What strain along [100] under uniaxial stress gives KInSeO (Pmm2) the mean nearest-neighbour distance we want?

At which strain along [100] under uniaxial stress does the mean nearest-neighbour distance of KInSeO (Pmm2) reach 2.340 Å, give or take 0.001 Å? Calculations with LDA in SIESTA can answer that. The possible settings are -2.4, -1.2, 0, +1.2 and +2.4 %. Runs at other values are not an option.

The search opens at +1.2 %, with a result of 2.336 Å. The value so far is too low. Since stretching a crystal usually moves its atoms apart, the next setting to try is +2.4 %, which gives 2.340 Å. This is close enough to the target of 2.340 Å, and the search stops.